Finding the biaxial strain in the (0001) plane that gives Al2GaN3 (P3m1) a target mean nearest-neighbour distance

Here I determine, with PBEsol calculations in VASP 6.6.1, the biaxial strain in the (0001) plane at which Al2GaN3 (P3m1) has a mean nearest-neighbour distance of 1.9077 Å within 0.0006 Å. Only the settings -0.5, 0, +0.5 and +1 % can be calculated here.

My first run is at 0 % and yields 1.9062 Å.

The last result was too low. Since stretching a crystal usually moves its atoms apart, the target lies toward +0.5 %, and that run gave 1.9090 Å.

No setting meets the tolerance. The target of 1.9077 Å lies between the results for 0 % and +0.5 %, which are neighbours, but neither is close enough. The closest is +0.5 % with 1.9090 Å, and a straight line between the two results reaches the target at about +0.27 %.